Among 9 crystals that contain rubidium, one is sought whose longitudinal speed of sound equals 6.14 km/s, to within 0.10 km/s. Candidates are calculated one after another with PBEsol, using VASP. Previous calculations have established the volume per atom of each candidate, and these values are summarized in the table.

| candidate | structure | volume per atom (Å³) |
|---|---|---|
| RbHf2GaO6 | P4/mmm | 14.3 |
| RbCl | CsCl type | 29.4 |
| CsRbZrI6 | F-43m | 42.1 |
| Cs2Rb2Br2O | I4/mmm | 39.8 |
| Rb2IBrO6 | Cm | 17.8 |
| CsRbSnCl6 | F-43m | 29.7 |
| Cs3RbF4 | Pm-3m | 25.5 |
| RbAsO3 | cubic perovskite | 11.7 |
| RbBiS2 | R-3m | 28.0 |

The choice of candidates rests on earlier findings for crystals that contain rubidium, according to which their volumes per atom and longitudinal speeds of sound mostly vary in opposite directions. The first calculation concerns CsRbSnCl6 and yields a longitudinal speed of sound of 2.47 km/s. This result is too low, so a crystal with a smaller volume per atom is taken next: RbAsO3, whose volume per atom is 11.7 Å³. It gives 6.78 km/s. The last two results, taken along a straight line, suggest a volume per atom near 14.4 Å³. Among those not yet calculated, RbHf2GaO6 comes closest at 14.3 Å³. Its result is 6.13 km/s. Accordingly, this is the crystal sought, and no further candidates need to be examined.